### Choosing the pressure for a desired volume per atom in Si3GeC4 (P3m1)

This section determines the pressure for which Si3GeC4 (P3m1) attains a volume per atom of 10.7 Å³, to within 0.1 Å³, using GFN1-xTB calculations in tblite 0.8.0. The calculations are possible at the settings 0, 5, 10 and 20 GPa and at no others.

At 5 GPa, the first run gives a value of 11.4 Å³. So far the value is too high. Since pressure lowers the volume per atom, the next setting should lie on the side that corrects this, and 10 GPa was chosen. It gave 11.2 Å³. By a linear estimate from the two most recent runs, the target lies at about 22.5 GPa. The calculation at the nearest available setting, 20 GPa, gives 10.7 Å³. This result lies close enough to the target, so no further runs are needed.